Using r2SCAN in VASP, I searched for the pressure at which InCu2 (P6_3/mmc) has a volume per atom of 14.20 Å³, to within 0.05 Å³. The available runs cover 0, 2.5, 5 and 7.5 GPa and nothing in between.

At 5 GPa the result is 14.34 Å³. At this point the value was too high, and it is known that pressure lowers the volume per atom. Following that, I tried 7.5 GPa, which gave 14.10 Å³. This search has no successful setting. Between the neighbouring settings 5 GPa and 7.5 GPa the result passes the target of 14.20 Å³, but neither run lands within the tolerance. I record 7.5 GPa, at 14.10 Å³, as the closest. A straight line between the two results crosses the target at about 6.5 GPa.